To find the biaxial strain in the (110) plane that gives MnAl2Co (P4/mmm) a maximum atomic spin moment of 1.64 μB (within 0.01 μB), I ran a series of PBEsol calculations in FLEUR. Only the following settings can be run: -2.4, -1.2, 0, +1.2 and +2.4 %.

The first run, at -2.4 %, gives 1.54 μB.

At an end of the range, the first value was too low. There is nothing further out to try, so the search steps inward to 0 %, where the value is 1.59 μB.

Fitting a straight line to the last two runs gives roughly +2.4 %. Taking the nearest available setting, +2.4 %, the result is 1.71 μB.

A linear estimate based on the last two runs suggests +1.0 %. The closest setting is +1.2 %, and the calculation there gives 1.64 μB.

This result is close enough to 1.64 μB, and the search ends after four runs.